Search among 12 crystals that contain boron for a density of 4.26 g/cm³, tolerance 0.09 g/cm³. Method: optB88-vdW in CP2K, one candidate per run.

The search starts from the known mean atomic mass of each crystal, listed here.

```
candidate,structure,mean atomic mass (u)
B2SbN,P-6m2,39.35
AlBP2,C2/m,24.93
BP,rock salt,20.89
GaB4N5,R3m,18.30
InB4N5,R3m,22.81
AlB7N8,Pmm2,13.42
GaBSbN,R3m,54.08
AlBP2,P-4m2,24.93
Ti3AlB2,P6_3/mmc,32.03
AlBAsN,Cm,31.68
Sc3InB,Pm-3m,52.10
BPO4,I-4,17.63
```

In earlier results for crystals that contain boron, mean atomic mass and density mostly rise together. A higher mean atomic mass points to a higher density. The next candidate is picked on that basis.

Start: Ti3AlB2, with a density of 3.82 g/cm³. The value falls short. A crystal with a higher mean atomic mass should help. B2SbN, at 39.35 u, gives 4.03 g/cm³. Linear estimate from the last two results: mean atomic mass near 47.37 u. Closest remaining candidate: Sc3InB, at 52.10 u. Result: 4.25 g/cm³. This is the crystal in question, and the search is done.